The task is to find which of 8 films with (100) faces has an ionisation energy of 6.5 eV, within 0.1 eV. The ionisation energy is calculated for one candidate at a time with LDA in the unnamed plane-wave code.

From previous calculations, the following values of the mean nearest-neighbour distance are known for the candidates.

```
candidate       crystal structure    film  mean nearest-neighbour distance (Å)
Sr2HfSnO6(100)               I4/m   5.6 Å                                 2.06
In4Se3(100)                  Pnnm  12.1 Å                                 2.73
Al2GaInN4(100)                I-4  11.3 Å                                 1.87
SiGeN2O(100)                 P2_1   4.8 Å                                 1.64
GaIn3Te4(100)               I-42m   8.2 Å                                 2.81
YBiTeO2(100)                 I4mm   3.9 Å                                 2.29
Sc2SeS2(100)                I-4m2   3.8 Å                                 2.42
ZrTi3O8(100)                 Cmmm   9.7 Å                                 1.88
```

In earlier work on films with (100) faces, crystals with a larger mean nearest-neighbour distance have mostly shown a lower ionisation energy. The next candidate is chosen with this in mind.

Starting with YBiTeO2(100), the result was 4.7 eV. The result falls short of the target. The next candidate is therefore SiGeN2O(100), whose mean nearest-neighbour distance is smaller at 1.64 Å. Its result was 7.1 eV. The straight line through the two latest results met the target at a mean nearest-neighbour distance of about 1.80 Å, and Al2GaInN4(100), at 1.87 Å, was the nearest candidate left. It gave 5.0 eV. The search ends here without a match. On the results so far and the rule that guided the search, the wanted crystal should have a mean nearest-neighbour distance between 1.64 Å and 1.87 Å, yet none of the untried candidates falls in that range. The closest result was that of SiGeN2O(100), at 7.1 eV.